Aim: find which of 11 crystals of space group R3 reaches a longitudinal speed of sound of 7.148 km/s, give or take 0.100 km/s. Method PET-OMat-S, program UPET 0.3.1, one crystal at a time.

For all candidates the mean atomic mass is known beforehand, as listed here:

```
candidate,mean atomic mass (u)
Ag6WSiO8,62
InFe3O6,38
Al2FeRuO6,31
Al4CoPt3,94
Al3Co4Si,43
NbCr2AlS6,42
Ga3InS6,52
Ru3WGe4,97
TiAl2BiO6,41
LaFe2SbO6,47
YFeBi2O6,66
```

I go by a trend from earlier results for crystals of space group R3: the ones with a higher mean atomic mass mostly have a lower longitudinal speed of sound. I start with NbCr2AlS6: 5.954 km/s. Too low, so next a crystal with a lower mean atomic mass: Al2FeRuO6, at 31 u. It gives 7.608 km/s. Taking the last two results as a straight line, the target lies at a mean atomic mass near 34 u, so I calculate InFe3O6 (38 u) next: 6.863 km/s. No match found. I made three runs in total. The data so far and the search rule suggest the crystal should have a mean atomic mass from 31 u to 38 u, but every candidate left untried falls outside that range. The closest was InFe3O6 (6.863 km/s).